**A search of films that contain titanium for a given ionisation energy**

Which of the 8 films that contain titanium has an ionisation energy of 6.48 eV? A result within 0.10 eV is accepted, and the ionisation energy is obtained for each candidate separately from HSEsol calculations in VASP. All structures used here had been relaxed beforehand, with PBE. Earlier calculations provide the band gap for every candidate, as given in the following table.

| candidate | crystal structure | film | band gap (eV) |
|---|---|---|---|
| TiO2(001) | P4_2/mnm | 4.5 Å | 2.9 |
| CaTi2O5(010) | Pmmn | 17.6 Å | 4.5 |
| TiBrCl(100) | P4/nmm | 11.5 Å | 2.8 |
| HfTiO4(100) | P-42_1m | 9.5 Å | 4.5 |
| TiPtSi(110) | half-Heusler | 8.3 Å | 0.5 |
| TiSiO4(100) | Pmn2_1 | 8.5 Å | 3.7 |
| Rb2TiCl6(111) | Fm-3m | 11.8 Å | 3.5 |
| ZrTiO4(100) | I-4m2 | 3.9 Å | 5.2 |

Earlier results for films that contain titanium show a tendency for a larger band gap to go with a higher ionisation energy, and this tendency guides the search.

The first candidate chosen is ZrTiO4(100). Its ionisation energy is calculated as 8.35 eV. This is too high, so a crystal with a smaller band gap is taken next: Rb2TiCl6(111), whose band gap is 3.5 eV. It gives 7.71 eV. The value lies above the target. A candidate with a smaller band gap is therefore needed, and TiBrCl(100), with 2.8 eV, is calculated, giving 5.88 eV. A straight line through the last two results puts the target at a band gap of about 3.0 eV. Of the remaining candidates, TiO2(001) comes nearest (2.9 eV), and it gives 6.46 eV. This result is within the tolerance of the target, so the search among the crystals is complete.